Which of 11 crystals of three elements has a density of 13.3 g/cm³ within 0.1 g/cm³ is determined by MS1 calculations in VASP 6.6.1, one candidate at a time.

For all candidates, the mean atomic mass is known beforehand:

```
candidate	mean atomic mass (u)
Ga2TeS2 (I4_1md)	66
Ti2AlMo (P4/mmm)	55
Sc3GaN4 (Cmmm)	33
SiPbAs2 (I-42d)	96
Ba3Tl2O6 (I4/mmm)	83
Ge2N2O (Cmc2_1)	38
Si3Ge3N8 (Cc)	30
BaCuSb (P6_3/mmc)	108
Mg3ZnTe4 (P-43m)	81
NbMoSi4 (C2/m)	50
Al2PtIr (Heusler)	110
```

Among crystals of three elements, a higher mean atomic mass has mostly gone with a higher density in earlier results. The search uses this as a guide.

First, NbMoSi4 is calculated: 6.0 g/cm³. Since the value falls short of the target, Al2PtIr follows, with a higher mean atomic mass (110 u) and a result of 13.3 g/cm³. With the target of 13.3 g/cm³ met within tolerance, this crystal ends the search. In total, two runs were made.